Worked exercise: using PBEsol in VASP, determine the biaxial strain in the (11-20) plane for which the density of MgTe (wurtzite) equals 3.74 g/cm³ to within 0.01 g/cm³. The settings at which a run can be made are -2, -1, 0, +1 and +2 %, and none besides.

The opening run is made at +2 %, and it returns 3.70 g/cm³. It is known that stretching a crystal usually lowers its density. With the present result too low, that points us towards 0 %, and the calculation there gives 3.78 g/cm³. The straight line through the last pair of points crosses the target at about +1.0 %, so the next run is at +1 %, the nearest setting. It yields 3.74 g/cm³. This meets the target of 3.74 g/cm³ within the tolerance, and the search ends after three runs.